The task: find the share of Ge replaced by Si at which Ge (diamond) has a bulk modulus of 82 GPa, to within 1 GPa. Each run is a PBEsol calculation in Quantum ESPRESSO 7.5. The choice is limited to 0, 12.5, 50, 87.5 and 100 %, the only settings at which runs can be made.

At 0 %, the first result is 68 GPa.
The first result, taken at an end of the range, was too low. That leaves settings on one side only, so we go on with 12.5 %, which yields 71 GPa.
Draw a straight line through the last two results: it hits the target near 58 %. The nearest setting we can use is 50 %, and it gives 82 GPa.
That is close enough to the target of 82 GPa, and we are done after three runs.